This search addresses the biaxial strain in the (0001) plane at which In5BiSb4 (R3m) attains a volume per atom of 35.7 Å³ (tolerance 0.1 Å³), using VASP 6.6.1 at the PBEsol level. No settings other than 0, +0.8, +1.6 and +2.4 % were available for the calculations.

The first run, at 0 %, gives 35.3 Å³. +1.6 % was tried next, because the value so far was too low and stretching a crystal usually gives it more volume. It gave 36.1 Å³. From a straight line through the two most recent results, the target is expected at about +0.80 %. At +0.8 %, the nearest available setting, 35.7 Å³ is obtained. This result is within the tolerance, so the search was concluded.